### Which of the crystals of space group Imma has the wanted Debye temperature

The aim is to find, among 9 crystals of space group Imma, one with a Debye temperature of 721.7 K, within 9.0 K. Candidates are calculated one by one with MACE-MPA-0 in MACE. The table lists the known mean atomic mass for each candidate.

```json
[
  {"candidate": "ScPdIr", "mean atomic mass (u)": 115},
  {"candidate": "ScHfAlGa", "mean atomic mass (u)": 80},
  {"candidate": "ScAlO3", "mean atomic mass (u)": 24},
  {"candidate": "ZrSnSe4", "mean atomic mass (u)": 88},
  {"candidate": "Cd2SnO4", "mean atomic mass (u)": 58},
  {"candidate": "ScPdRu", "mean atomic mass (u)": 84},
  {"candidate": "ZrSnS4", "mean atomic mass (u)": 56},
  {"candidate": "HfInCuO4", "mean atomic mass (u)": 60},
  {"candidate": "TiAlCu", "mean atomic mass (u)": 46}
]
```

Among crystals of space group Imma, a higher mean atomic mass has mostly gone with a lower Debye temperature in earlier results. The choice follows this trend.

Starting with HfInCuO4 gives 386.1 K. Too low. Next comes TiAlCu, with a lower mean atomic mass of 46 u. Result: 496.5 K. That is too low, so the next candidate has a lower mean atomic mass: ScAlO3, at 24 u. It gives 724.2 K. This is the crystal that was looked for, so the search ends.